The target is an electron affinity of 3.68 eV, within 0.04 eV. The candidates are 9 films with (11-20) faces that contain tin. Each is calculated in turn with LDA in SIESTA. A separate relaxation with PBE gave the crystal structures.

The table gives the band gap for each candidate. These values come from earlier calculations.

| candidate | crystal structure | film | band gap (eV) |
|---|---|---|---|
| SnPbSeS(11-20) | R3m | 6.4 Å | 0.497 |
| Si2Ge3Sn(11-20) | P3m1 | 4.1 Å, H-capped | 1.905 |
| SnPbTeSe(11-20) | R3m | 8.9 Å | 0.811 |
| SiGeSn2(11-20) | P3m1 | 8.6 Å, H-capped | 0.886 |
| Si3Sn(11-20) | R3m | 8.1 Å, H-capped | 1.110 |
| Si2GeSn(11-20) | R3m | 8.2 Å, H-capped | 1.114 |
| ZnSnO3(11-20) | R3c | 5.4 Å | 1.097 |
| Si5Sn(11-20) | P3m1 | 4.0 Å, H-capped | 2.003 |
| SiGe2Sn(11-20) | R3m | 6.3 Å, H-capped | 1.171 |

Earlier results for films with (11-20) faces that contain tin show a pattern. Those with a larger band gap mostly have a smaller electron affinity. This guides the choice. The first candidate is Si5Sn(11-20). Its electron affinity comes out as 3.17 eV. The value is too low. We choose Si2Ge3Sn(11-20), whose band gap is smaller, at 1.905 eV. It returns 3.18 eV. Too low. The next candidate needs a smaller band gap. We take SiGe2Sn(11-20), at 1.171 eV. The result is 3.65 eV. This matches the target of 3.68 eV. The crystal sought is found after three runs.